At which biaxial strain in the (001) plane does the strain normal to the plane of MnIn2O4 (spinel) come to 1.4 %, within 0.2 %? We answer this with PBE calculations in the unnamed plane-wave code. Calculations are available only at -1.5, -0.75, +0.75 and +1.5 %.

We begin at -1.5 %, which gives 1.7 %. The value so far is too high. Since a crystal that is stretched in a plane usually gets thinner across it, the next run used +0.75 %, which gave -0.9 %.

Since the results at -1.5 % and +0.75 % bracket the target, we run at -0.75 %, between the two, and obtain 0.9 %. Although 1.4 % falls between the results for the adjacent settings -1.5 % and -0.75 %, neither lies within the tolerance. The closest result is 1.7 %, from -1.5 %. A linear estimate between the two places the target at about -1.22 %.